For Ru (hcp), the aim was to find the biaxial strain in the (0001) plane at which the Drude plasma energy came to 9.17 eV, to within 0.04 eV. This was done by calculations with PBEsol, using the unnamed plane-wave code. Calculations could be performed at -3, -2, -1 and 0 %, and at these settings alone.

A first run was made at -2 %. It gave 9.30 eV. The value was too high. Since one run alone did not indicate the direction, a second one followed at 0 %, giving 8.89 eV. The last two runs, joined by a straight line, pointed to about -1.4 %. The next run was therefore made at -1 %, the nearest setting available, and gave 9.10 eV. No setting met the tolerance. The target of 9.17 eV fell between the results for the adjacent settings -2 % and -1 %, of which -1 % came closer with 9.10 eV. Linear interpolation placed the target at about -1.3 %.